For AlB2PN2 (I-4m2), the biaxial strain in the (001) plane is varied until the phonon-limited hole mobility at 300 K is within 3.0 cm²/(V s) of 186.4 cm²/(V s). The runs use PBEsol in Quantum ESPRESSO. For the mobility, the bands were fitted to HSE06 in VASP, and the electron–phonon couplings come from a GGA in Quantum ESPRESSO. Only the following settings can be computed: -2.4, -1.2, 0, +1.2 and +2.4 %.

The initial run is at -2.4 %. It gives 198.0 cm²/(V s). The first run used the setting at one end of the range. Its value was too high. Only settings on one side are left, so -1.2 % is next. It gives 195.6 cm²/(V s). The linear estimate from the last two runs is about +3.4 %. The closest setting that can be run is +2.4 %, and it gives 89.8 cm²/(V s).

The next run is placed at +1.2 %, between -1.2 % and +2.4 %, whose results enclose the target. It gives 137.9 cm²/(V s). A straight line through the last two runs reaches the target at about 0.0 %. The nearest available setting is 0 %, which gives 178.9 cm²/(V s). The search ends without a setting inside the tolerance. Of the two neighbours -1.2 % and 0 %, which bracket 186.4 cm²/(V s), the closer result comes from 0 %, with 178.9 cm²/(V s). Interpolating linearly between them gives about -0.5 %.